## Tuning the density of PbTe (rock salt) by biaxial strain in the (001) plane

The biaxial strain in the (001) plane at which PbTe (rock salt) has a density of 8.629 g/cm³ (tolerance 0.030 g/cm³) is determined from a series of PBEsol calculations with VASP 6.6.1. Calculations are available only at -2, -1, 0, +1 and +2 %.

The first run, at 0 %, gives 8.312 g/cm³. The result is too low. The next setting, -2 %, was taken on the side indicated by the fact that stretching a crystal usually lowers its density. It gave 8.643 g/cm³. This meets the target within the tolerance. No further runs were made.